The aim is to find, among 10 crystals that contain platinum, a crystal whose net spin moment per atom is 0.928 μB to within 0.050 μB. Candidates were calculated one after another using revPBE in FLEUR MaX-R8.1. All calculations start from structures relaxed with PBEsol.

The table below gives, for each candidate, the density of states near the Fermi level obtained in earlier calculations.

| candidate | DOS within 0.2 eV of the Fermi level (states/eV per atom) |
|---|---|
| Fe2NiPt (Pmmm) | 0.598 |
| FePt (CsCl type) | 1.294 |
| MnCoPdPt (Pmmm) | 1.092 |
| FeNiPt2 (P4/mmm) | 0.793 |
| MnCoCuPt (Pmmm) | 0.971 |
| MnNi6Pt (Pmm2) | 1.330 |
| NiPt (WC type) | 1.638 |
| NiPtRhRu (Pmmm) | 1.729 |
| Fe2CoPt (Pmmm) | 1.024 |
| Co2Ni5Pt (P4/mmm) | 1.410 |

In earlier results for crystals that contain platinum, crystals with a higher density of states near the Fermi level have mostly shown a smaller net spin moment per atom. This observation is used to choose among the candidates. For NiPt, the first candidate, the calculated net spin moment per atom is 0.542 μB. To raise the result, a candidate with a lower density of states near the Fermi level is needed. Co2Ni5Pt, at 1.410 states/eV per atom, gives 0.906 μB. Since the value is within the tolerance, this crystal is identified as the one sought, and no further candidates need to be examined.